## Adjusting the strain along [111] under uniaxial stress to obtain a target volume per atom for Co (fcc)

The question addressed here was at which strain along [111] under uniaxial stress the volume per atom of Co (fcc) would equal 10.936 Å³ to within 0.007 Å³. It was answered with PBE calculations in VASP 6.6.1. The grid of settings comprised -0.75, 0, +0.75 and +1.5 % only.

At -0.75 %, the initial calculation yielded 10.841 Å³. The result was too low. It is known that stretching a crystal usually gives it more volume. The search therefore moved to 0 %, and this run gave 10.885 Å³. A linear estimate from the last two runs placed the target near +0.87 %, so the next run was made at +0.75 %, the closest available setting. It gave 10.931 Å³. This was within the tolerance, and the search ended.

Each calculation reported in this section appears in the table below, in the order in which it was run.

```
strain (%)  volume per atom (Å³)
-0.75                     10.841
0                         10.885
0.75                      10.931
```